### Finding the share of Li replaced by Cs that gives LiBr (rock salt) a target maximum zone-centre vibration frequency

The target is a maximum zone-centre vibration frequency of 153 cm⁻¹ for LiBr (rock salt), with a tolerance of 10 cm⁻¹. We vary the share of Li replaced by Cs and compute each setting with PBEsol in VASP 6.6.1. Runs are possible only at 0, 25, 50, 75 and 100 %, and the search therefore stays within this set.

We begin with a run at 0 %. It gives 206 cm⁻¹. An extreme setting opens the search, and its result exceeds the target. The remaining candidates therefore all lie on one side. The protocol now runs 50 % and records 133 cm⁻¹.

A linear estimate from the last two runs places the target near 36 %. We run at 25 %, the closest setting available, and obtain 186 cm⁻¹. Between the adjacent settings 25 % and 50 % the result passes the target of 153 cm⁻¹, but neither value is close enough. The best available is 50 %, which gives 133 cm⁻¹. A linear estimate puts the target at about 41 %.